Finding the biaxial strain in the (001) plane at which MgNiH2 (P4/mmm) reaches a given density

In this exercise we look for the biaxial strain in the (001) plane at which MgNiH2 (P4/mmm) has a density of 3.93 g/cm³, within 0.01 g/cm³. The calculations are done with PBE in CP2K. Runs are available only at 0, +1, +2 and +3 %, and no intermediate settings may be used.

A first calculation at 0 % yields 4.00 g/cm³. At this stage the value is too high. It is known that stretching a crystal usually lowers its density, and so the setting +2 % should bring the value closer to the target. The run gives 3.93 g/cm³. The result is within the tolerance of the target, so we stop here, having made two runs.